Here is a search problem. For MnTe (zinc blende), at which biaxial strain in the (111) plane does the mean nearest-neighbour distance come to 2.7319 Å within 0.0010 Å? The runs use PBEsol in CP2K. The available settings are limited to -1.5, -0.75, 0, +0.75 and +1.5 %.

At 0 %, the first calculation gives 2.7401 Å. The value so far is too high. Since stretching a crystal usually moves its atoms apart, the next setting should be −0.75 %. It gives 2.7325 Å. That is within the tolerance of the target, so no further runs are needed.